Aim: find the biaxial strain in the (001) plane at which ZnHgSeS (Pmm2) has a mean nearest-neighbour distance of 2.482 Å, within 0.002 Å, using MACE-MPA-0 in MACE 0.3.16. Runs are possible only at -3, -1.5, 0, +1.5 and +3 %.

The search starts at 0 %, which gives 2.472 Å.

Stretching a crystal usually moves its atoms apart. With the current value too low, the next setting is +1.5 %, which yields 2.483 Å.

The result is within tolerance, which ends the search after two runs.

Exactly 2.482 Å would lie at about +1.36 %, interpolated between runs.